# Screening crystals of space group I-4m2 for a target elastic constant C11

Among 12 crystals of space group I-4m2, one with an elastic constant C11 of 93 GPa to within 7 GPa is sought. Candidates are calculated one after another, using MACE-MPA-0 in MACE. The table below lists the volume per atom of each candidate, taken from earlier calculations.

```
candidate	volume per atom (Å³)
AlNiAu	17.026
CdHg4S5	26.974
ThGaSi	21.325
RbMg2AsSe	32.575
Si9C	18.133
LaGeAs	24.302
Ga5As4P	23.058
NbAl2Co	14.730
HfNbO4	13.772
In5As4P	29.055
MnFeNi2	11.640
Al5As4P	22.812
```

The selection relies on a trend seen in earlier results for crystals of space group I-4m2: a larger volume per atom mostly accompanies a lower elastic constant C11.

For the first candidate, NbAl2Co, the elastic constant C11 comes out as 183 GPa.

Since the value exceeds the target, the search moves to a larger volume per atom and takes LaGeAs (24.302 Å³). Its result is 96 GPa.

The result agrees with the target of 93 GPa within the tolerance, and this crystal is therefore the one that was sought.